A wanted longitudinal speed of sound among crystals that contain aluminium

For 11 crystals that contain aluminium, a longitudinal speed of sound of 3.6 km/s is sought, within 0.2 km/s. One candidate at a time is calculated, using MACE-MPA-0 in MACE 0.3.16. The mean atomic mass is already known for each candidate. It is listed below.

| candidate | mean atomic mass (u) |
|---|---|
| MnZn2Al2Ni3 (P4/mmm) | 51.97 |
| Al2InSb3 (P3m1) | 89.01 |
| Al4SbAs2P (I-4) | 51.31 |
| Li2Al2SeS3 (C2) | 30.37 |
| YSc2AlN4 (P1) | 32.73 |
| Ta12AlAgPt2 (P2/m) | 168.53 |
| AlTe (rock salt) | 77.29 |
| Al4SiO8 (C2/m) | 20.31 |
| Al6Cu5Ag (Pmmm) | 48.96 |
| YScAl2O6 (P4/mmm) | 28.38 |
| Al6Ni3Ag (P-3m1) | 44.58 |

It has been found for crystals that contain aluminium that, where the mean atomic mass is higher, the longitudinal speed of sound is mostly lower. This guides the search.

The first choice is MnZn2Al2Ni3, with a result of 5.2 km/s.

The value is too high. The next candidate, AlTe, has a higher mean atomic mass (77.29 u). For it, 3.7 km/s is obtained.

This crystal is accordingly the one looked for, and no further crystals are examined.